Target: a mean nearest-neighbour distance of 2.2018 Å within 0.0020 Å for ZnPbO2 (P4/nmm). Variable: biaxial strain in the (001) plane. Calculations: PBEsol, VASP. Given: calculations can be carried out at 0, +1, +2 and +3 % and at no intermediate or further setting.

Run 1 (0 %): 2.1642 Å. Result so far: too low. Known relation: stretching a crystal usually moves its atoms apart. Next setting accordingly: +1 %. Value: 2.1755 Å. By a straight line through the last two points, the target lies at about +3.3 %. Next run at +3 %, the nearest possible setting, gives 2.2013 Å. This is close enough to the target, and the search ends here after three runs.